CaO (rock salt): setting the lattice parameter a by pressure

The question is which pressure brings the lattice parameter a of CaO (rock salt) to 4.5803 Å, within 0.0100 Å. Calculations with PET-MAD-S 1.6 in UPET answer it. The set of possible settings is limited to 0, 5, 10, 15 and 20 GPa.

At 0 GPa, the first result is 4.7984 Å. The value so far is too high. It is known that pressure usually shortens the lattice parameters. This points to 10 GPa. The run there gave 4.6738 Å. The last step went the right way, but not far enough. The next run goes further, to 20 GPa. It gives 4.5805 Å. This is within the tolerance. The search ends.